The aim is to find, among 12 films that contain oxygen, one with an ionisation energy of 7.020 eV within 0.100 eV. Candidates are calculated one at a time with PBEsol in CP2K 2026.2. Before these calculations, the structures were relaxed with HSE06, which is not the method used here.

For each candidate, previous calculations provide the band gap, as shown below.

```
candidate,crystal structure,film,band gap (eV)
TeO2(100),P2_12_12_1,10.7 Å,2.7
SrZnO2(010),Pnma,5.0 Å,1.1
Sc6TeO12(10-11),R-3,11.8 Å,3.0
NbGaO4(001),P2/c,9.9 Å,2.6
HfO2(010),Pnma,9.9 Å,3.8
Ba2Sn3O8(110),C2/m,11.4 Å,1.9
LaTaO4(110),Cmc2_1,11.4 Å,4.1
Ca2Ge3O8(110),C2/m,5.1 Å,3.1
MgGeO3(10-11),R-3,16.4 Å,2.6
Ba2Cu2O3(100),C2/m,6.5 Å,1.6
Mg2V2O7(110),C2/m,5.0 Å,2.9
Ba3MoO6(010),C2/m,6.0 Å,2.6
```

Previous calculations on films that contain oxygen show a tendency for the ionisation energy to be higher when the band gap is larger, and this informs the selection. The calculation for SrZnO2(010), the first candidate, gives an ionisation energy of 4.105 eV. The value lies below the target. The next candidate has a larger band gap: Mg2V2O7(110), at 2.9 eV, which gives 7.608 eV. Since the result is too high, NbGaO4(001) is chosen next for its smaller band gap of 2.6 eV. The result is 6.980 eV. This crystal fulfils the requirement. No further candidates are examined.